Using MACE with MACE-MPA-0, several runs were made to find the share of Hf replaced by Al at which Hf5NbC6 (C2/m) has a lattice parameter a of 5.536 Å, allowing a difference of 0.020 Å. Only a fixed set of settings is available for the runs, namely 0, 20, 60, 80 and 100 %.

Starting at 100 %, the calculated value is 5.325 Å.

Since the first result was too low and it came from the setting at the very end of the range, the search had to move in the only direction left. This led to 60 %, which gave 5.523 Å.

Since this lies within the tolerance, no further runs are needed.